The target is a product of resistivity and mean free path of 10.1 ×10⁻¹⁶ Ω m², within 0.4 ×10⁻¹⁶ Ω m². The candidates are 12 crystals that contain scandium. Each run uses PBEsol in VASP 6.6.1 on one candidate. The volume per atom of each candidate is known from earlier calculations. The table lists these values.

```
candidate,volume per atom (Å³)
ScCu2 (I4/mmm),14.6
Sc2MnS3 (Immm),16.8
ScHfN2 (R-3m),11.2
Sc2GeSe (R-3m),20.1
ScS (rock salt),17.1
Sc2AsS (R-3m),18.5
Sc2AsSe (R-3m),19.9
ScZr2N3 (Immm),11.6
Sc2AsO (R-3m),15.0
Sc2AsTe (R-3m),22.1
ScI2 (fluorite),31.5
ScC2 (P6/mmm),8.2
```

For crystals that contain scandium, earlier results link volume per atom and product of resistivity and mean free path. A higher value of one mostly comes with a higher value of the other. The choice of candidates follows this. The search starts with Sc2AsTe. The result is 17.6 ×10⁻¹⁶ Ω m². Too high a value calls for a smaller volume per atom. The next candidate is Sc2AsO, at 15.0 Å³. The result is 14.4 ×10⁻¹⁶ Ω m². The value is above the target. The next candidate should have a smaller volume per atom. ScHfN2 has 11.2 Å³, and it gives 10.2 ×10⁻¹⁶ Ω m². The result matches the target of 10.1 ×10⁻¹⁶ Ω m² within the tolerance. The search ends with this crystal.